Searching crystals that contain tin for a target Young's modulus

This part of the data set looks for a crystal among 12 crystals that contain tin whose Young's modulus is 209.94 GPa, to within 7.00 GPa. Candidates are calculated one after the other with MACE-MPA-0 in MACE. Earlier calculations supply the volume per atom of the candidates, and the table below gathers these values.

```json
[
  {"candidate": "Ge2Sn3O10", "structure": "Cmmm", "volume per atom (Å³)": 11.38},
  {"candidate": "Sn3Pb4Te7", "structure": "C2/m", "volume per atom (Å³)": 34.29},
  {"candidate": "SiGeSn6O16", "structure": "Pmmm", "volume per atom (Å³)": 11.61},
  {"candidate": "Ni3Sn", "structure": "Cu3Au type", "volume per atom (Å³)": 12.89},
  {"candidate": "Sr2RuSnO6", "structure": "C2/m", "volume per atom (Å³)": 13.27},
  {"candidate": "Ti2SnPbO6", "structure": "Fm-3m", "volume per atom (Å³)": 12.39},
  {"candidate": "Ti2SnPbO6", "structure": "P4mm", "volume per atom (Å³)": 14.56},
  {"candidate": "SnS2", "structure": "Fd-3m", "volume per atom (Å³)": 23.85},
  {"candidate": "Hf4AlNi4Sn", "structure": "P4/m", "volume per atom (Å³)": 16.49},
  {"candidate": "EuSnSO2", "structure": "P4/mmm", "volume per atom (Å³)": 17.21},
  {"candidate": "CuPdSn2", "structure": "P-3m1", "volume per atom (Å³)": 20.08},
  {"candidate": "KLaSn2O6", "structure": "P4/mmm", "volume per atom (Å³)": 13.82}
]
```

Earlier results for crystals that contain tin show that those with a larger volume per atom mostly have a lower Young's modulus, and this guided the choice of candidates.

1. The first candidate is Ge2Sn3O10, which gives 251.22 GPa.
2. To bring the value down, the search turns to Ti2SnPbO6 (P4mm), which has a larger volume per atom of 14.56 Å³. Its result is 95.81 GPa.
3. Drawing a straight line through the two most recent results places the target near a volume per atom of 12.22 Å³. The nearest remaining candidate is Ti2SnPbO6 (Fm-3m) (12.39 Å³), which yields 223.44 GPa.
4. The last two results, joined by a straight line, point to a volume per atom of about 12.62 Å³. Since Ni3Sn comes nearest among those left, with 12.89 Å³, it is calculated next and gives 210.23 GPa.

That result matches the target of 209.94 GPa, so this crystal is the one that was sought.